The aim is to find, among 11 cadmium-doped crystals that contain magnesium, one whose change in volume per atom is -0.734 % within 0.100 %. Candidates are done one at a time, with MACE-MPA-0 in MACE 0.3.16.

Earlier calculations provide the distance to the site's neighbours of every candidate. The table shows them.

| candidate | crystal structure | defect | mean distance to neighbours (Å) |
|---|---|---|---|
| Ba2MgInGe2 | Pmm2 | Cd-doped, cell of 24 atoms | 2.71 |
| MgZn3Hg2S6 | Cm | Cd-doped, cell of 24 atoms | 2.54 |
| MgTiBi2S6 | R3 | Cd-doped, cell of 30 atoms | 2.76 |
| Mg3Zn5O8 | Imm2 | Cd-doped, cell of 32 atoms | 2.20 |
| MgMnMo2N4 | P-3m1 | Cd-doped, cell of 32 atoms | 2.30 |
| MgNiH2 | P4/mmm | Cd-doped, +1% biaxial strain in the (001) plane, cell of 32 atoms | 2.60 |
| Mg2InCuS4 | I-42m | Cd-doped, cell of 32 atoms | 2.56 |
| MgB2 | P6/mmm | Cd-doped, cell of 24 atoms | 2.55 |
| Li2Mg | Cmcm | Cd-doped, cell of 36 atoms | 3.15 |
| Mg3TeSeS | P3m1 | Cd-doped, cell of 24 atoms | 2.67 |
| MgMnCr4Se8 | F-43m | Cd-doped, cell of 28 atoms | 2.78 |

The candidates are cadmium-doped crystals that contain magnesium. In earlier results for such crystals, a larger distance to the site's neighbours mostly went with a smaller change in volume per atom. This rule guides the search.

1. First comes Cd-doped Mg3Zn5O8, with a change in volume per atom of 2.303 %.
2. This is above the target. A candidate with a larger distance to the site's neighbours is needed, and Cd-doped Ba2MgInGe2 (2.71 Å) is chosen. It gives 0.071 %.
3. Joining the last two results with a straight line gives a target distance to the site's neighbours of about 2.89 Å. Next is Cd-doped MgMnCr4Se8, the closest left at 2.78 Å. It gives 2.063 %.
4. The rule of thumb fails for Cd-doped MgMnCr4Se8, since the result moved away from the target. More than the distance to the site's neighbours plays a role. The search goes on. With the result too high, the next pick was Cd-doped Li2Mg, whose distance to the site's neighbours was larger at 3.15 Å. It gave -0.781 %.

This crystal matches the target. The search ends after four runs.